# Selecting from films with (100) faces that contain phosphorus by ionisation energy

We seek, among 14 films with (100) faces that contain phosphorus, a crystal whose ionisation energy is 5.317 eV to within 0.200 eV. Each candidate is calculated in turn using PBEsol in GPAW. From earlier calculations, the candidates have the following mean nearest-neighbour distance:

```
candidate	crystal structure	film	mean nearest-neighbour distance (Å)
Sr2Zn2AsPF2(100)	–	8 Å, P at the surface	2.391
BaCdPF(100)	P4/nmm	8.6 Å	2.552
Al2BP3(100)	I-4m2	7.2 Å	2.157
Al5As3P2(100)	Imm2	5.9 Å	2.384
AlPO4(100)	I-4	10.1 Å	1.585
In3SbAsP(100)	Imm2	8.7 Å	2.610
Al2AsP(100)	Pmn2_1	9.9 Å	2.372
In3As2P(100)	I-4m2	8.5 Å	2.573
Al3As2P(100)	I-4m2	4.0 Å	2.357
AlIn4SbP4(100)	I-4	14.0 Å	2.491
BPS4(100)	I-4	7.9 Å	1.935
In3SbP2(100)	I-4m2	8.6 Å	2.576
TaPO5(100)	P4/nmm	6.5 Å	1.641
In2PN(100)	–	8 Å, P at the surface	2.211
```

The choice is guided by a trend seen in earlier results for films with (100) faces that contain phosphorus: a larger mean nearest-neighbour distance mostly comes with a lower ionisation energy.

We begin with Al2AsP(100) and obtain 5.534 eV. The result exceeds the target. We therefore choose Sr2Zn2AsPF2(100), whose mean nearest-neighbour distance is larger (2.391 Å), and obtain 3.650 eV. The result is below target, so a smaller mean nearest-neighbour distance is called for. Al5As3P2(100) has 2.384 Å and comes out at 5.425 eV. This is the required crystal. The search took three runs.